### On the thickness of a film with (11-20) faces at which CoNiPd (P3m1) attains a set mean nearest-neighbour distance

For CoNiPd (P3m1), the thickness of a film with (11-20) faces is varied until the mean nearest-neighbour distance equals 2.3857 Å within 0.0010 Å. All runs use PBEsol in the unnamed plane-wave code. No settings other than 3.9, 5.2, 6.5 and 7.8 Å are available for runs.

The search begins at 3.9 Å, which gives 2.3714 Å.

An extreme setting was used first and produced a result below the target. Only one side of the range is left to search. 5.2 Å gave 2.3862 Å.

This result lies within the tolerance, so no further runs are needed. Total: two runs.